This entry documents a search for the pressure at which Au2S (Pn-3m) attains a lattice parameter a of 5.26 Å (tolerance 0.01 Å), using HSE06 in VASP. The search is restricted to the computed settings, namely 0, 1, 2 and 4 GPa.

The first run, at 1 GPa, gives 5.28 Å. As pressure usually shortens the lattice parameters, and the value obtained so far was too high, the search continued with 2 GPa. The result was 5.26 Å. The result is close enough to 5.26 Å, so no further runs are needed. The search took two runs.